**Finding the biaxial strain in its plane that gives MoS2 (single layer) a chosen minimum direct gap**

At which biaxial strain in its plane does the minimum direct gap of MoS2 (single layer) reach 1.820 eV, within 0.030 eV? Calculations with HSE06 in Quantum ESPRESSO answer this. The structures were relaxed beforehand with LDA. Calculations are available only at 0, +1.5, +3 and +4.5 %.

The first run, at +3 %, gives 1.985 eV. This is too high, and one run does not show which way to go, so a second run follows at 0 %. It gives 2.393 eV. A linear estimate from the last two runs puts the target near +4.2 %. The closest available setting is +4.5 %, which gives 1.812 eV. This meets the target of 1.820 eV within the tolerance after three runs.